Which of 12 crystals that contain cadmium has a band gap of 1.581 eV, within 0.100 eV? The band gap is calculated with PBEsol+D3(BJ) in SIESTA, one candidate at a time. From earlier calculations we know the mean nearest-neighbour distance of each candidate. These values are collected below.

```json
[
  {"candidate": "CdZnS2 (P3m1)", "mean nearest-neighbour distance (Å)": 2.3698},
  {"candidate": "Cd2AsBr (P3m1)", "mean nearest-neighbour distance (Å)": 2.6217},
  {"candidate": "RbCdF3 (cubic perovskite)", "mean nearest-neighbour distance (Å)": 2.3734},
  {"candidate": "Zn3Cd2S5 (R3m)", "mean nearest-neighbour distance (Å)": 2.3555},
  {"candidate": "ZnCdC2O6 (R-3)", "mean nearest-neighbour distance (Å)": 1.4775},
  {"candidate": "ZnCdTe2 (P-4m2)", "mean nearest-neighbour distance (Å)": 2.6713},
  {"candidate": "CdHg3S4 (R3m)", "mean nearest-neighbour distance (Å)": 2.5224},
  {"candidate": "Cd3Br4F2 (I4/mmm)", "mean nearest-neighbour distance (Å)": 2.4105},
  {"candidate": "Mg2ZnCdS4 (Cm)", "mean nearest-neighbour distance (Å)": 2.3865},
  {"candidate": "Zn4CdSe3S2 (I-4m2)", "mean nearest-neighbour distance (Å)": 2.3977},
  {"candidate": "Li2CdSnS4 (I-42m)", "mean nearest-neighbour distance (Å)": 2.3783},
  {"candidate": "CdS (wurtzite)", "mean nearest-neighbour distance (Å)": 2.5055}
]
```

In crystals that contain cadmium, as earlier results show, the band gap is mostly smaller where the mean nearest-neighbour distance is larger. This points to which candidate to take.

1. First, ZnCdC2O6 is calculated. The result is 3.415 eV.
2. Too high. A larger mean nearest-neighbour distance should help, so the next candidate is Zn3Cd2S5, with a mean nearest-neighbour distance of 2.3555 Å. It gives 1.584 eV.

This is the crystal we were looking for, so the search ends here.